# Searching crystals of space group P-4m2 for a given elastic constant C33

The question is which of 13 crystals of space group P-4m2 has an elastic constant C33 of 170 GPa, within 7 GPa. I calculated the elastic constant C33 one candidate at a time with PET-OMat-S in UPET 0.3.1. From earlier calculations I already had the mean nearest-neighbour distance of each candidate:

```
candidate,mean nearest-neighbour distance (Å)
NaCuHgTe2,2.8638
HgCdSe2,2.6963
ZnPbS2,2.5166
MoSiC2,1.9352
KLiZrN2,2.2633
Mg4ZnCdAs4,2.6670
Y2MnFePb2,2.9433
Zn2TeSe,2.5547
Li2FeTe2,2.7298
MnFeNi3Pd3,2.5836
Pb3C,2.5802
InBP2,2.1836
Li2VTe2,2.7668
```

Earlier results for crystals of space group P-4m2 suggest that the elastic constant C33 is mostly lower when the mean nearest-neighbour distance is larger. That guided my choice.

For Li2FeTe2, my first candidate, the elastic constant C33 is 36 GPa.

To bring the value up, KLiZrN2 is chosen for its smaller mean nearest-neighbour distance (2.2633 Å). Result: 74 GPa.

The value is too low, so MoSiC2 is tried next for its smaller mean nearest-neighbour distance of 1.9352 Å. It gives 358 GPa.

A straight line through the last two results puts the target at a mean nearest-neighbour distance of about 2.1524 Å. Of the candidates left, InBP2 comes nearest with 2.1836 Å, and it gives 173 GPa.

So this crystal is the answer, after four runs.